## Screening films with (11-20) faces for a chosen ionisation energy

Among 12 films with (11-20) faces, one with an ionisation energy of 5.90 eV is sought. The tolerance is 0.10 eV. Candidates are calculated one after another with HSE06@PBE in GPAW. The crystal structures had been relaxed with PBE before these calculations. The table shows the band gap for each candidate. These values were obtained in earlier calculations.

```
candidate       crystal structure                    film  band gap (eV)
Pb2TeSe(11-20)               R-3m                   9.0 Å           1.50
Mg3ZnO4(11-20)               P3m1                   6.6 Å           4.04
Mg2PBr(11-20)                 R3m                   8.5 Å           1.94
BaSrF4(11-20)                R-3m                   6.4 Å           7.17
GaBAs2(11-20)                 R3m                   7.5 Å           1.28
HfSiC2(11-20)                P3m1                   8.3 Å           1.41
GeSnSe2(11-20)                R3m                   8.2 Å           1.35
YAlO3(11-20)                 R-3c                   8.0 Å           5.51
Al2AsP(11-20)                P3m1                  11.9 Å           2.31
ZnCdO2(11-20)                P3m1                   5.2 Å           2.47
Cs3HBr2(11-20)              P-6m2                   7.3 Å           3.10
LaLuO3(11-20)                   –  8 Å, La at the surface           4.34
```

Among films with (11-20) faces, a larger band gap mostly goes with a higher ionisation energy. The search uses this to pick candidates. The search starts with GaBAs2(11-20). The result is 5.29 eV. This result is too low. A crystal with a larger band gap is therefore next. This is Al2AsP(11-20), with a band gap of 2.31 eV. It gives 5.90 eV. This value is close enough to the target. No further crystal is checked.